The task in this entry is to find the strain along [0001] under uniaxial stress at which the Fermi velocity of Cu (hcp) comes to 9.78 ×10⁵ m/s, with a tolerance of 0.01 ×10⁵ m/s. I use PBEsol in VASP. Only the settings -1.6, -0.8, 0, +0.8 and +1.6 % are open to calculation.

A first calculation at 0 % yields 9.72 ×10⁵ m/s. The value is below the target. A single run does not tell me the direction, so I try +0.8 % next and get 9.76 ×10⁵ m/s.

The change was in the right direction but too small, so I take +1.6 % next and obtain 9.79 ×10⁵ m/s. With this value inside the tolerance, the search is complete after three runs. The runs, interpolated, place the exact value 9.78 ×10⁵ m/s near +1.333 %.